### Finding the biaxial strain in the (001) plane at which Sr2SnO4 (I4/mmm) reaches a chosen volume per atom

To see at which biaxial strain in the (001) plane Sr2SnO4 (I4/mmm) attains a volume per atom of 15.92 Å³, within 0.03 Å³, we run a sequence of calculations with PBE in CP2K 2026.2. The calculations are limited to a fixed set of settings, namely -1.5, -0.75, 0, +0.75 and +1.5 %, and no values in between are available.

The first run, at +1.5 %, gives 16.01 Å³. The value so far is too high. Since stretching a crystal usually gives it more volume, the next setting should lie on the side this indicates, and so we take 0 %, which gives 15.68 Å³. The straight line through the two most recent results crosses the target close to +1.09 %. So we run at +0.75 %, the nearest setting, and get 15.84 Å³. So the search stops short. The results for +0.75 % and +1.5 %, which are adjacent settings, bracket the target of 15.92 Å³, but neither is close enough. Of the two, +0.75 % comes nearer, at 15.84 Å³. Drawing a straight line between them, the target would be reached at about +1.10 %.